At which biaxial strain in the (0001) plane does the volume per atom of AlIn3O6 (R3) reach 11.81 Å³, within 0.03 Å³? We answer this with PBE calculations in VASP. The search is limited to the settings -1.2, 0, +1.2 and +2.4 %.

A first run at +2.4 % returns 12.31 Å³. The value so far is too high. Since stretching a crystal usually gives it more volume, the search moves to 0 %, which gives 11.97 Å³. The last two runs, joined by a straight line, point to roughly -1.1 %. At -1.2 %, the nearest available setting, the result is 11.81 Å³. This value falls within the tolerance, and the search concludes.

The table below lists all runs described above in the order in which they were made.

| strain (%) | volume per atom (Å³) |
|---|---|
| 2.4 | 12.31 |
| 0 | 11.97 |
| -1.2 | 11.81 |